Which of 12 crystals that contain titanium has a shear modulus of 21 GPa, within 5 GPa? The shear modulus is calculated for one candidate at a time, with PET-MAD-S 1.6 in UPET.

Earlier calculations give the formation energy of each candidate. The table below lists them.

| candidate | structure | formation energy (eV/atom) |
|---|---|---|
| TiV2C3 | Immm | -0.74 |
| TiNb2AlC2 | P6_3/mmc | -0.80 |
| Ti2Nb2CN3 | Cmmm | -1.42 |
| TiSiC2 | P-4m2 | -0.21 |
| TiAlIrRu | P4mm | -0.99 |
| Hf3Ti2MoN6 | P-62m | -1.68 |
| Ti2Ta3V2C7 | R-3m | -0.79 |
| TiAl2Ag | P4/mmm | -0.26 |
| HfTiTaVSi8 | Cm | -0.42 |
| Ti3Al2RuN2 | P3m1 | -0.96 |
| Ti4NbN5 | R-3m | -1.82 |
| TiSi2Ge4Sn | P222_1 | 0.18 |

Earlier results for crystals that contain titanium show that those with a higher formation energy mostly have a lower shear modulus. This trend guided the choice of candidates.

The search begins with Hf3Ti2MoN6, which gives 194 GPa.

The value is too high. The search moves to a higher formation energy. TiSi2Ge4Sn, with 0.18 eV/atom, gives 21 GPa.

This crystal is therefore the one sought.